## Locating the target band gap in a screen of crystals that contain gallium

Which of 12 crystals that contain gallium has a band gap of 3.576 eV, within 0.200 eV? We calculate the band gap for one candidate at a time, with rSCAN in GPAW 26.7.0. All calculations use structures relaxed with LDA. For guidance, the table gives the mean atomic mass of every candidate, already known.

\begin{tabular}{lrr}
\hline
candidate & structure & mean atomic mass (u) \\
\hline
GaPO4 & P3\_121 & 27.45 \\
ScGaIn2O6 & R3 & 44.03 \\
GaInN2 & P3m1 & 53.14 \\
Al3Ga3Sb5P & P3m1 & 77.49 \\
AlGa2InO6 & R3 & 37.72 \\
Ga3Sb2As & I-4m2 & 87.94 \\
TaGaO4 & P3\_121 & 52.44 \\
Al3Ga3Sb5As & P3m1 & 81.15 \\
Ga2In4As3P3 & Cm & 76.37 \\
GaAlAs2 & R3m & 61.64 \\
Ga3InO6 & R3 & 42.00 \\
GaAlAs2 & Cm & 61.64 \\
\hline
\end{tabular}

Earlier results show that for crystals that contain gallium the mean atomic mass and the band gap mostly move in opposite directions: a higher mean atomic mass, a smaller band gap. The choice follows this rule.

The first calculation, for Al3Ga3Sb5P, gives 0.000 eV. The value falls short, so we choose a lower mean atomic mass. Ga3InO6, with 42.00 u, gives 3.062 eV. Linear estimate from the last two results: mean atomic mass about 36.04 u. Nearest remaining: AlGa2InO6, with 37.72 u, giving 3.587 eV. This is the crystal that was looked for, and the search ends.